A band gap of 1.571 eV, within 0.070 eV, is wanted from one of 11 crystals of space group P4mm. Calculations with WC in GPAW test the candidates one after another. Each candidate's formation energy, taken from earlier calculations:

<table>
<tr><th>candidate</th><th>formation energy (eV/atom)</th></tr>
<tr><td>TiAlCoAg</td><td>-0.315</td></tr>
<tr><td>NaNbO3</td><td>-2.575</td></tr>
<tr><td>CsNbO3</td><td>-2.544</td></tr>
<tr><td>TiAlAg2</td><td>-0.170</td></tr>
<tr><td>BaTaNO2</td><td>-2.410</td></tr>
<tr><td>TiAlPt2</td><td>-0.839</td></tr>
<tr><td>KNbO3</td><td>-2.624</td></tr>
<tr><td>SrTaNO2</td><td>-2.436</td></tr>
<tr><td>TiAlCu2</td><td>-0.206</td></tr>
<tr><td>Na2Cu2TeSe</td><td>-0.522</td></tr>
<tr><td>CaTaNO2</td><td>-2.380</td></tr>
</table>

In crystals of space group P4mm, a higher formation energy tends to come with a smaller band gap. Earlier results show this, and it steers the next pick.

We start with SrTaNO2, which gives 0.963 eV. The result falls short of the target, so a lower formation energy is needed. KNbO3 has -2.624 eV/atom and gives 1.573 eV. The target was 1.571 eV, and this crystal meets it. We stop after two runs.